The search ran over 11 crystals of space group Pmm2, looking for a Debye temperature of 149 K within 10 K. Candidates were calculated one after another with LDA in CP2K.

From earlier calculations we already had the volume per atom of each candidate, listed below.

```
candidate      volume per atom (Å³)
ZnCdTeSe                     27.353
B4SbAsP2                     13.174
Hg4TeSe3                     29.514
GaInSbAs                     27.721
Al4SbAsP2                    22.462
SiGe2Pb                      24.624
CdHgSeS                      26.162
SiGe                         20.606
AlGaIn2Bi2As2                28.958
Zn4Te3Se                     25.890
In3BAs2P2                    22.078
```

Earlier work on crystals of space group Pmm2 had shown that a larger volume per atom mostly meant a lower Debye temperature, so we chose accordingly.

We started with ZnCdTeSe, which gave 209 K.

That was too high, so the next crystal had a larger volume per atom. It was Hg4TeSe3, with 29.514 Å³, and it gave 144 K.

That result met the target, and we were done after two runs.